Locating a crystal with a given density among crystals that contain selenium

For 14 crystals that contain selenium, a density of 6.474 g/cm³ is sought, within 0.100 g/cm³. One candidate at a time is calculated, using PET-OMAD-S in UPET 0.3.1. The table below gives the known mean atomic mass of every candidate.

```
candidate      structure  mean atomic mass (u)
Zn3Cd3Se2S4         P3m1                    68
ZnSe            P4_2/mnm                    72
Sr3MgSe4           Pm-3m                    75
Al2Ag2SeS3            C2                    56
Ge3SnTe2Se2         C2/m                    94
Zn6Cd2TeSeS6          Pm                    64
Pb5TeSe2S2          I4mm                   139
WSnSe4              Imma                   103
Zn6TeSe5              R3                    76
Sc2CdSe4             I-4                    74
Pd4Se5S3              R3                    76
MgSnSeS           P4/mmm                    64
Cd3Te2Se          I4/mmm                   112
Mg3Zn2HgSe2S4         Cm                    58
```

The choice is guided by earlier results for crystals that contain selenium. In these, a higher mean atomic mass mostly went with a higher density.

A first calculation is made for Mg3Zn2HgSe2S4. It gives 4.179 g/cm³.

The value is too low. The next candidate, Ge3SnTe2Se2, has a higher mean atomic mass (94 u). For it, 6.285 g/cm³ is obtained.

The last two results are joined by a straight line. It meets the target near a mean atomic mass of 97 u. So WSnSe4 is taken, at 103 u, and gives 6.825 g/cm³.

The search ends without a match. From the results so far and the search rule, the wanted crystal should have a mean atomic mass between 94 u and 103 u. No untried candidate falls in this range. The closest result was obtained for Ge3SnTe2Se2, at 6.285 g/cm³.